To find the biaxial strain in the (0001) plane at which the minimum direct gap of AlGa3In2As6 (P3m1) comes to 1.46 eV (within 0.01 eV), I ran PBE0 calculations in VASP. Structures came from an earlier relaxation with PBEsol. Keep in mind that calculations could only be done for -0.5, 0, +0.5 and +1 %.

Starting at 0 %, the result is 1.49 eV. That is too high, and one run doesn't show which way to go, so the second run is at +1 %. It gives 1.43 eV. Based on a straight line through the previous two runs, about +0.50 % should do it. Running at +0.5 %, the nearest option, gives 1.46 eV. That is within tolerance of the target, so the search stops here.